## Searching crystals that contain phosphorus for a chosen minimum direct gap

Using LDA (VWN) in FLEUR MaX-R8.1, we calculate the minimum direct gap of 13 crystals that contain phosphorus one at a time until one reaches 2.666 eV, within 0.090 eV. Structural relaxation had been carried out beforehand with r2SCAN, and these structures were used without change. Each candidate's mean atomic mass, known beforehand, appears in the table below.

| candidate | structure | mean atomic mass (u) |
|---|---|---|
| LaCdPO | R-3m | 74.57 |
| HgP4 | P2_1/c | 64.90 |
| RbCdP | P4/nmm | 76.28 |
| Al2GaInP4 | Amm2 | 45.30 |
| B4PN3 | Pm | 14.53 |
| CuPN2 | I-42d | 30.63 |
| Al2InAs2P | I-4m2 | 58.27 |
| AlP | wurtzite | 28.98 |
| BP | zinc blende | 20.89 |
| KCdP | P4/nmm | 60.83 |
| GaInP2 | P-4m2 | 61.62 |
| B3AsP2 | P3m1 | 28.22 |
| CdSiP2 | I-42d | 50.61 |

For crystals that contain phosphorus, earlier results indicate that the minimum direct gap is mostly smaller where the mean atomic mass is higher. This relation helps in choosing which candidate to try.

We begin with RbCdP, for which the calculation gives 0.338 eV. Since the value is too low, we move to a crystal with a lower mean atomic mass, namely BP at 20.89 u. Its result is 3.381 eV. The last two results, joined by a straight line, point to a mean atomic mass of about 33.90 u. We take CuPN2, whose mean atomic mass of 30.63 u is closest, and obtain 2.127 eV. From a linear estimate based on the last two results, the target should lie at a mean atomic mass near 26.44 u. The nearest remaining candidate, B3AsP2 at 28.22 u, gives 2.618 eV. This crystal is therefore the one being looked for, and the search stops.